At which thickness of a film with (110) faces does Sc2AlGaN4 (P4/mmm) attain a mean nearest-neighbour distance of 2.0448 Å, within a tolerance of 0.0020 Å? Calculations with PBEsol in Quantum ESPRESSO are used to answer this. Runs can be carried out at 4.3, 6.5, 8.7 and 10.8 Å only.

An initial calculation at 8.7 Å yields 2.0688 Å. The value exceeds the target, but one run alone does not indicate the direction of change. A second calculation at 10.8 Å gives 2.0830 Å.

The direction of the last step was wrong. A run at 6.5 Å, on the opposite side, yields 2.0669 Å. Since the previous step moved toward the target without reaching it, the setting is advanced to 4.3 Å, where the result is 2.0448 Å. This value agrees with the target of 2.0448 Å within the tolerance, so no further run is required.

All runs discussed in this section are collected in the following table, ordered as they were made.

| thickness (Å) | mean nearest-neighbour distance (Å) |
|---|---|
| 8.7 | 2.0688 |
| 10.8 | 2.0830 |
| 6.5 | 2.0669 |
| 4.3 | 2.0448 |